The density of MgS (rock salt) depends on the share of S replaced by Se. Runs with PBEsol in VASP are used to find where it comes to 2.731 g/cm³, within 0.080 g/cm³. Runs can only be done at 0, 62.5, 75 and 100 %. Nothing in between is available.

At 75 %, the first calculation yields 3.895 g/cm³. This is too high, and a single run does not show which way to go. A second run at 0 % gives 2.696 g/cm³. That is close enough to the target of 2.731 g/cm³, so the search stops here after two runs.